Using PBE in Quantum ESPRESSO 7.5, we search for the pressure that gives TiH2 (fluorite) a lattice parameter a of 4.4064 Å, within 0.0020 Å. Only the settings 0, 1.5, 3 and 4.5 GPa were available for the calculations.

At 0 GPa, the first calculation gives 4.4224 Å.

The value so far is too high. Since pressure usually shortens the lattice parameters, the next setting should lie on the side that corrects this, so we try 1.5 GPa, which gives 4.4070 Å.

The result is within the tolerance, so the search is complete after two runs in total.